The objective is an ionisation energy of 6.038 eV for GeSnSe4 (single layer), to within 0.010 eV, by adjusting the biaxial strain in its plane. Each run is a PBE calculation in VASP 6.6.1. Calculations are available only at the following settings: 0, +0.8, +1.6 and +2.4 %.

At +0.8 %, the initial run gives 5.896 eV. With the value too low and only one run available, the correct direction is unknown. A run at +2.4 % gives 6.037 eV. This is within the tolerance of the target, and the search ends.